The aim is to find the biaxial strain in the (10-10) plane at which Ru3Re (P6_3/mmc) has a volume per atom of 14.02 Å³, within 0.02 Å³. The runs were made with PBEsol in VASP. Calculations can be run only at the settings 0, +0.75, +1.5 and +2.25 %, so the answer has to be taken from among these values.

Starting at 0 %, the calculation gives 13.59 Å³.

Here the value is too low, and stretching a crystal usually gives it more volume. This points to +0.75 % as the next setting, which yields 13.73 Å³.

A linear estimate from the last two results places the target near +2.30 %, so the next run is at +2.25 %, the closest setting. It gives 14.01 Å³.

The result lies within the tolerance, and the search stops here.